The mean nearest-neighbour distance of FeSn (P6/mmm) should come to 2.643 Å, give or take 0.003 Å. We vary the biaxial strain in the (0001) plane and compute the mean nearest-neighbour distance with PBE in GPAW. Calculations exist for -1.2, 0, +1.2 and +2.4 % and for no other settings.

First run: 0 %, giving 2.664 Å. The value so far is too high. Since stretching a crystal usually moves its atoms apart, the next setting is -1.2 %. It gives 2.642 Å. The result meets the tolerance. We stop here. For exactly 2.643 Å, interpolation gives about -1.15 %.